For TaNbCo4 (P-6m2), we look for the biaxial strain in the (0001) plane that brings the volume per atom to 13.02 Å³, within 0.03 Å³. The runs are done with SevenNet-0 in SevenNet 0.13.0. Runs can only be done at -2.4, 0, +1.2 and +2.4 %. Nothing in between is available.

A first run at 0 % gives a value of 12.76 Å³.

We know that stretching a crystal usually gives it more volume. With the value so far too low, the next setting to try is +1.2 %. It gives 12.89 Å³.

A straight line through the two latest runs crosses the target at about +2.4 %. The run at +2.4 %, nearest to this, gives 13.03 Å³.

This meets the tolerance, which ends the search after three runs.